### The share of Na replaced by Li at which NaCNO (R3m) attains a prescribed band gap

The share of Na replaced by Li is varied until the band gap of NaCNO (R3m) lies within 0.01 eV of 4.37 eV. The band gap is obtained with PBEsol in Quantum ESPRESSO 7.5. The structures were not relaxed with the method used here but with PBE. Only the settings 0, 33.3, 66.7 and 100 % are available for calculation.

At 100 %, the first run yields 4.66 eV. At the starting setting, which lies at one end of the range, the value came out too high. All remaining candidates lie on one side of this setting. Of these, 33.3 % was run next. Its result is 4.45 eV. A straight line through the last two runs reaches the target at about 8 %. The nearest available setting is 0 %, which gives 4.37 eV. The target is met within the tolerance. The search ends with this run.

Every run described above appears in the table below, listed in the order it was made.

```
share replaced (%),band gap (eV)
100,4.66
33.3,4.45
0,4.37
```